For Zr2SN2 (P-3m1), find the biaxial strain in the (0001) plane that gives a Debye temperature of 523.8 K, within 0.8 K. Method PBEsol, program Quantum ESPRESSO. Runs are possible only at -1, 0, +1 and +2 %.

First run at 0 %: 529.3 K.

Above target, direction unknown. Second run at +1 %: 523.9 K.

The target of 523.8 K is met within tolerance, so the search stops here.